Calculations with LDA in VASP 6.6.1 are used to determine the pressure at which the maximum zone-centre phonon frequency without LO shift of K2TaNbO6 (Fm-3m) equals 971 cm⁻¹, within 3 cm⁻¹. Only a limited set of settings is available for the calculations, namely 0, 2.5, 5 and 7.5 GPa.

A first run is made at 0 GPa, and a value of 928 cm⁻¹ is obtained. The first run was made at the extreme setting, and the value obtained is too low. Only settings on one side remain, so 2.5 GPa is taken next. It gives 946 cm⁻¹.

A straight-line estimate from the last two runs gives approximately 6.0 GPa. The nearest possible setting, 5 GPa, is taken, and a value of 964 cm⁻¹ results. As the previous step was correct in direction but short of the target, the next run is made at 7.5 GPa, giving 980 cm⁻¹. The target of 971 cm⁻¹ cannot be met with the available settings. It falls between the results for the adjacent settings 5 GPa and 7.5 GPa, neither of which is close enough. The setting 5 GPa is the nearest, with 964 cm⁻¹. By straight-line interpolation, the target would be reached at about 6.1 GPa.